Which biaxial strain in the (10-10) plane gives Ti4W5 (P-3m1) an in-plane stress of -6.428 GPa? The tolerance is 0.600 GPa. Runs with HSE06 in the unnamed plane-wave code settle this. Each run must use one of the settings -2, -1, +1 and +2 %.

A first calculation at +2 % yields 5.484 GPa. The result up to now is too high. The relevant fact is that more stretching needs more tensile stress. This points toward -1 %. At -1 % the value is -3.272 GPa. A straight line through the two latest points reaches the target at roughly -2.1 %. The setting -2 % comes closest. The run there gives -6.684 GPa. This value counts as a match for the target of -6.428 GPa. The search ends here.